Among 11 lead-doped crystals, we seek one whose substitution energy is 4.16 eV, within 0.10 eV. Calculations with SevenNet-0 in SevenNet 0.13.0 check the candidates one at a time. For each candidate, the change in volume per atom comes from earlier calculations. They are listed here.

```json
[
  {"candidate": "TiTaAl6", "crystal structure": "P4/mmm", "defect": "Pb-doped, cell of 32 atoms", "change in volume (%)": 2.27},
  {"candidate": "AlGa5N6", "crystal structure": "P3m1", "defect": "Pb-doped, cell of 48 atoms", "change in volume (%)": 2.15},
  {"candidate": "Al2O3", "crystal structure": "R-3c", "defect": "Pb-doped, cell of 40 atoms", "change in volume (%)": 4.12},
  {"candidate": "Al3Ga2AsP4", "crystal structure": "R3m", "defect": "Pb-doped, cell of 30 atoms", "change in volume (%)": 3.15},
  {"candidate": "Cu3Ag3N2", "crystal structure": "P-4m2", "defect": "Pb-doped, cell of 32 atoms", "change in volume (%)": 2.35},
  {"candidate": "Al3InO6", "crystal structure": "R3", "defect": "Pb-doped, cell of 40 atoms", "change in volume (%)": 1.01},
  {"candidate": "ZnSe", "crystal structure": "wurtzite", "defect": "Pb-doped, cell of 36 atoms", "change in volume (%)": 3.01},
  {"candidate": "TiNbInC", "crystal structure": "P-6m2", "defect": "Pb-doped, cell of 32 atoms", "change in volume (%)": 0.64},
  {"candidate": "Al3GaInN5", "crystal structure": "R3m", "defect": "Pb-doped, cell of 40 atoms", "change in volume (%)": 0.71},
  {"candidate": "AlIn5As2P4", "crystal structure": "Cm", "defect": "Pb-doped, cell of 36 atoms", "change in volume (%)": 1.28},
  {"candidate": "HfTaMoSi6", "crystal structure": "P2", "defect": "Pb-doped, cell of 36 atoms", "change in volume (%)": 3.18}
]
```

The choice follows a trend seen in earlier results for lead-doped crystals. In these crystals, the substitution energy mostly rises with the change in volume per atom. A larger change in volume per atom usually means a higher substitution energy.

The first candidate is Pb-doped Al3GaInN5. Its substitution energy comes out at 1.83 eV.

That is too low. So the next crystal should have a larger change in volume per atom. We pick Pb-doped TiTaAl6, with 2.27 %. It gives 2.11 eV.

The result is below the target. We turn to a crystal with a larger change in volume per atom: Pb-doped HfTaMoSi6, at 3.18 %. Its result is 4.13 eV.

The result is within the tolerance of the target value. This crystal is the answer.